PBEsol calculations in VASP 6.6.1 are used to identify, among 12 crystals of space group C2/m, a crystal whose bulk modulus equals 163 GPa within 5 GPa. One candidate is calculated at a time. Below, the candidates are given with the mean nearest-neighbour distance known from earlier calculations.

| candidate | mean nearest-neighbour distance (Å) |
|---|---|
| TiAl6Ni | 2.618 |
| Al2GaCu3O6 | 1.873 |
| Y3ScGa2N6 | 2.268 |
| BaSrMg4Sb4 | 2.976 |
| ScGaIn4N6 | 2.241 |
| Si3GeO8 | 1.780 |
| Al5Cu | 2.746 |
| AlNi | 2.431 |
| Ba2Cu2O3 | 1.985 |
| Li3In2CoO6 | 2.010 |
| ScAl2Ag3O6 | 1.977 |
| InAg | 2.846 |

In previous results for crystals of space group C2/m, the mean nearest-neighbour distance and the bulk modulus tend to move in opposite directions, so a larger mean nearest-neighbour distance is taken to indicate a lower bulk modulus when candidates are selected.

1. A value of 95 GPa is obtained for Al5Cu, the first candidate.
2. As the result is too low, Y3ScGa2N6 is calculated next, its mean nearest-neighbour distance of 2.268 Å being smaller. It yields 182 GPa.
3. The target is estimated at a mean nearest-neighbour distance of about 2.372 Å by a straight line through the last two points, and AlNi, with 2.431 Å, is the closest remaining choice. It gives 164 GPa.

The target of 163 GPa is thus met by this crystal, and no further candidates were examined.